Which of 10 crystals of two elements has a maximum zone-centre phonon frequency without LO shift of 952.04 cm⁻¹, to within 10.00 cm⁻¹? The maximum zone-centre phonon frequency without LO shift is calculated with PBEsol in VASP 6.6.1, one candidate at a time.

From earlier calculations, the candidates have the following values of mean nearest-neighbour distance.

```
candidate  structure  mean nearest-neighbour distance (Å)
Co2Cu          P-3m1                                2.435
Si3N4          Fd-3m                                1.807
Sb2O3          P-3m1                                2.255
Cu2Ge         P4/nmm                                2.455
KS             P-62m                                2.640
PtSb       NiAs type                                2.748
Cu3Ir           Pmm2                                2.548
AlAs        wurtzite                                2.457
TiMo            Cmme                                2.649
WMo3            P2/m                                2.713
```

Among crystals of two elements, a larger mean nearest-neighbour distance has mostly gone with a lower maximum zone-centre phonon frequency without LO shift in earlier results. The search uses this as a guide, within crystals of two elements.

Sb2O3 is calculated first and gives 445.82 cm⁻¹.

Below the target, so the search moves to a smaller mean nearest-neighbour distance. Si3N4, with 1.807 Å, gives 953.23 cm⁻¹.

This is the crystal that was looked for, so the search ends here.